Among 12 crystals that contain oxygen, I looked for one with a band gap of 4.0 eV to within 0.2 eV, running G0W0@r2SCAN in VASP 6.6.1 on one candidate after the other. All geometries come from an earlier relaxation with PBEsol.

Every candidate has a known mean atomic mass, shown in the following table.

```
candidate    structure  mean atomic mass (u)
Ba2TiSnO6        Fm-3m                    54
Si3GeO8           Cmmm                    24
Na2AlH4ClO4     P4/nmm                    15
Ca2Ti2S3O3        Fmm2                    32
Na2ScH4ClO4     P4/nmm                    16
Y2O3             P-3m1                    45
AlGa2Ag3O6        C2/m                    49
Li3AlGa2O6       P-31m                    24
LiTaO3             R3c                    47
Ba2HfTiO6        Fm-3m                    60
AsO2              C2/c                    36
ZnO          rock salt                    41
```

In earlier results for crystals that contain oxygen, the mean atomic mass and the band gap mostly move in opposite directions. A higher mean atomic mass therefore points to a smaller band gap, and that guides the choice.

For Ba2TiSnO6, the first candidate, the result is 4.8 eV. Too high. The next candidate is Ba2HfTiO6, whose mean atomic mass is higher at 60 u, and it gives 4.2 eV. This is close enough to 4.0 eV, and the search ends here after two runs.